Searching over the biaxial strain in the (0001) plane for a target minimum direct gap in GaCuO2 (P6_3/mmc)

We look for the biaxial strain in the (0001) plane that brings the minimum direct gap of GaCuO2 (P6_3/mmc) to 2.21 eV, with a tolerance of 0.01 eV, using r2SCAN calculations in the unnamed plane-wave code. Calculations can only be run at the following settings: -1, 0, +1 and +2 %.

A first run at +2 % yields 2.08 eV.

At the extreme setting the value is too low. With no setting further out to try, the search has to continue on the opposite side, and +1 % is the next candidate. Its result is 2.14 eV.

A straight line through the last two runs reaches the target at about −0.2 %. The nearest available setting is 0 %, which gives 2.19 eV.

The direction was right but the step too short, so we continue to −1 %, which gives 2.24 eV.

The search ends without a match. Settings −1 % and 0 % are neighbours and their results lie on either side of 2.21 eV, but both miss the tolerance. Of the two, 0 % comes closest with 2.19 eV. Joining the two results with a straight line gives an estimate of about −0.4 % for the target.